The question here is at which biaxial strain in the (100) plane the density of SrH4O3 (Pmc2_1) reaches 3.057 g/cm³, within 0.006 g/cm³. Calculations with PET-OMat-S+D3(BJ) in UPET 0.3.1 are used to answer it. Runs are possible at -1.6, -0.8, 0, +0.8 and +1.6 % and at no other setting.

At 0 %, the first calculation gives 3.099 g/cm³. So far the result is too high. It is known that stretching a crystal usually lowers its density, and this points to +1.6 % as the next setting. That run gives 3.039 g/cm³.

A straight line through the last two runs reaches the target at about +1.12 %. The nearest available setting is +0.8 %, which gives 3.069 g/cm³. The target of 3.057 g/cm³ falls between the results of neighbouring settings +0.8 % and +1.6 %. Neither of these is within the tolerance, and there is no setting in between, so the search stops here. The closer of the two is +0.8 %, with 3.069 g/cm³. On a straight line between the two results, 3.057 g/cm³ would be reached at about +1.12 %.